The task is to find the biaxial strain in the (001) plane at which MgZn2Sn3O6 (Pm) has a density of 5.425 g/cm³, within 0.008 g/cm³. I use PBE+D3(BJ) in VASP 6.6.1 for the calculations. You can choose among -1.5, -1, -0.5 and 0 %, since these are the settings at which runs can be done.

I start at 0 % and get 5.367 g/cm³. The value so far is too low. Since stretching a crystal usually lowers its density, I know which side to search on, and I try −1 % next. It gives 5.439 g/cm³. With the target between the results at −1 % and 0 %, I go to −0.5 % next and obtain 5.398 g/cm³. No setting reaches the target within the tolerance. The neighbouring settings −1 % and −0.5 % give results on either side of 5.425 g/cm³, but neither is close enough. The closest is −1 %, with 5.439 g/cm³. A straight line between the two results reaches 5.425 g/cm³ at about −0.83 %.